Finding a crystal with a chosen formation energy among crystals of space group R32

Here we ask which of 10 crystals of space group R32 comes within 0.1000 eV/atom of a formation energy of -2.9474 eV/atom. Calculations with LDA in VASP are run for one candidate after another. From earlier calculations, we already know the mean nearest-neighbour distance of each candidate. The table below lists these values.

\begin{tabular}{lr}
\hline
candidate & mean nearest-neighbour distance (Å) \\
\hline
Zr3Ti3Hg2 & 2.7106 \\
ScAlO3 & 1.9402 \\
Ag3AuS2 & 2.3193 \\
SrTiAl2O6 & 1.8975 \\
SrHfAl2O6 & 1.9368 \\
SrAl2SnO6 & 1.9450 \\
SrAl2PbO6 & 1.9654 \\
SrZrAl2O6 & 1.9406 \\
Nb3CN2 & 2.2134 \\
Co5Mo3 & 2.3237 \\
\hline
\end{tabular}

When choosing among crystals of space group R32, it helps that a larger mean nearest-neighbour distance has mostly gone with a higher formation energy in earlier results for such crystals. We let this guide the search.

Starting with Nb3CN2, we find a formation energy of -1.1594 eV/atom. That is too high, so next we take a crystal with a smaller mean nearest-neighbour distance: SrTiAl2O6, whose mean nearest-neighbour distance is 1.8975 Å. It gives -3.2479 eV/atom. A straight line through the last two results puts the target at a mean nearest-neighbour distance of about 1.9430 Å. Of the candidates left, SrAl2SnO6 comes nearest (1.9450 Å), and it gives -2.9021 eV/atom. So this crystal is the one we were searching for, and we can stop here.